Our aim was to tune the biaxial strain in the (001) plane until the minimum direct gap of AgHgSI (Pmma) came within 0.006 eV of 2.424 eV. All runs were done in VASP 6.6.1 with G0W0@r2SCAN. Before these calculations, the crystal structures had been relaxed with r2SCAN. Only the settings 0, +0.8, +1.6 and +2.4 % were possible for the runs.

The first run, at 0 %, gives 2.378 eV. The value from the first run, at the extreme setting, was too low. With only one direction left to go, we moved on to +1.6 %. This run gave 2.465 eV. A linear estimate based on the last two runs gives about +0.85 %. We ran +0.8 %, as close to that as possible, and obtained 2.423 eV. That lies within the tolerance of the target, so no more runs are needed.